### Looking through crystals of space group I4/mmm for the right density

The search ran over 13 crystals of space group I4/mmm, looking for a density of 6.76 g/cm³ within 0.30 g/cm³. Candidates were calculated one after another with MACE-MPA-0 in MACE.

The mean atomic mass of every candidate was already known and was listed as follows.

| candidate | mean atomic mass (u) |
|---|---|
| LiCd2P2 | 58.74 |
| Pb4As | 180.74 |
| Sc2TeO2 | 49.90 |
| Rh2IrSn | 129.19 |
| SnPb2O4 | 85.30 |
| Li2Ta2CdO7 | 50.02 |
| K2La2Ti3O10 | 38.80 |
| TmNi2Si2 | 68.50 |
| InS | 73.44 |
| Cu3Sn | 77.34 |
| Hf2MoN3 | 82.49 |
| Zr2AlN3 | 41.91 |
| K2HgO2 | 62.16 |

Earlier results for crystals of space group I4/mmm showed that those with a higher mean atomic mass mostly had a higher density. We used that to guide the choice. The search began with Hf2MoN3, at 12.09 g/cm³. It was too high, so we went for a crystal with a lower mean atomic mass. That was K2La2Ti3O10, at 38.80 u, and it came out at 4.75 g/cm³. A straight line through the last two results put the target at a mean atomic mass of about 50.76 u. Of the crystals left, Li2Ta2CdO7 came nearest, with 50.02 u, and it gave 6.82 g/cm³. So this was the crystal we had been looking for.